## Selection from crystals of space group P3m1 by maximum zone-centre phonon frequency without LO shift

Calculations with PET-OMAD-S (UPET 0.3.1) were run on one candidate after the other to find which of 11 crystals of space group P3m1 has a maximum zone-centre phonon frequency without LO shift of 175 cm⁻¹, with a tolerance of 20 cm⁻¹.

The mean nearest-neighbour distance of each candidate, known from earlier calculations, is listed in the following table.

\begin{tabular}{lr}
\hline
candidate & mean nearest-neighbour distance (Å) \\
\hline
TaSi7C8 & 1.9043 \\
Al3Ga5As5N3 & 2.1650 \\
Si4Ge3Pb2C3 & 2.1580 \\
GaAgTeSe & 2.7521 \\
HfV2CN2 & 2.0942 \\
Ga2In3AsN6 & 2.0158 \\
AlIn2Sb2P & 2.6128 \\
CdPbTe2 & 2.8846 \\
Mg4TeSe2S & 2.5531 \\
Nb2Si4Ge3C3 & 2.1179 \\
ScAl2N3 & 1.9236 \\
\hline
\end{tabular}

Among crystals of space group P3m1, a larger mean nearest-neighbour distance has mostly gone with a lower maximum zone-centre phonon frequency without LO shift in earlier results, and the choice of candidates follows this trend.

1. The first candidate is Si4Ge3Pb2C3, with a calculated maximum zone-centre phonon frequency without LO shift of 737 cm⁻¹.
2. As the value is above the target, CdPbTe2 is chosen next for its larger mean nearest-neighbour distance of 2.8846 Å, and it gives 143 cm⁻¹.
3. A linear estimate from the last two results places the target near a mean nearest-neighbour distance of 2.8455 Å, so GaAgTeSe, at 2.7521 Å the closest among those left, is calculated next. It yields 171 cm⁻¹.

This matches 175 cm⁻¹ within the tolerance, and the search ends with this crystal.